To find out which thickness of a film with (311) faces brought the minimum direct gap of Li2O (antifluorite) to 3.09 eV (within 0.03 eV), I did a series of calculations in GPAW with PBEsol. The crystal structures had been relaxed with HSE06 before these calculations. Runs were possible at 5.5, 9.7, 13.8 and 18 Å and at no other settings.

My first run was at 13.8 Å. It gave 3.21 eV. This was too high. With only one result I could not tell which way to move, so the second run was at 5.5 Å, giving 2.54 eV. The target lay between the results at 5.5 Å and 13.8 Å, so the next run was at 9.7 Å, between the two. It gave 3.10 eV. With that run inside the tolerance, the search was complete after three runs.